**A target density among crystals of space group Cmm2 that contain oxygen**

This section searches 10 crystals of space group Cmm2 that contain oxygen for a density of 6.04 g/cm³, with a tolerance of 0.10 g/cm³. The calculations use PBEsol in VASP and proceed candidate by candidate. The following table gives the known mean atomic mass of each candidate.

\begin{tabular}{lr}
\hline
candidate & mean atomic mass (u) \\
\hline
W2GeSnO8 & 57 \\
HfWGe2O8 & 53 \\
HfGe2SnO8 & 48 \\
Si2GeSnO8 & 31 \\
ZrSi2GeO8 & 29 \\
WMoO6 & 47 \\
ZrSiGe2O8 & 33 \\
Hf2TaVO8 & 60 \\
HfTiV2O8 & 38 \\
Ti2VWO8 & 38 \\
\hline
\end{tabular}

The choice is guided by a trend seen in earlier results for crystals of space group Cmm2 that contain oxygen. In these, the density is mostly higher where the mean atomic mass is higher.

1. We begin with Si2GeSnO8, which gives 5.61 g/cm³.
2. The value lies below the target. A higher mean atomic mass is called for, and HfTiV2O8, at 38 u, gives 6.01 g/cm³.

HfTiV2O8 meets the target of 6.04 g/cm³ with 6.01 g/cm³, after two runs.